The aim is to find the biaxial strain in the (001) plane at which ZrCuSiAs (P4/nmm) has an in-plane stress of 4.7 GPa, to within 0.5 GPa. I use PET-OMAD-S in UPET. Runs are available at -2, -1, +1 and +2 % and at no other settings.

The first run, at −2 %, gives −5.1 GPa.

So far the result is too low. Because more stretching needs more tensile stress, the next run used +1 %. It gives 2.3 GPa.

Drawing a straight line through the last two results puts the target near +2.0 %. At +2 %, the nearest setting, I obtain 4.4 GPa.

It matches the target of 4.7 GPa within the tolerance. Search complete.